Tuning the bulk modulus of BeSe (zinc blende) by pressure

The question is which pressure brings the bulk modulus of BeSe (zinc blende) to 91.86 GPa, within 2.00 GPa. Each run uses PET-OMAD-S in UPET. The search is limited to runs at 0, 4, 8 and 12 GPa.

The search starts at 0 GPa and gets 75.80 GPa. The first run used the extreme setting and gave a value that is too low, so only settings on one side remain. The next is 4 GPa, which gives 91.57 GPa. This is within tolerance of the target, 91.86 GPa, and the search ends after two runs.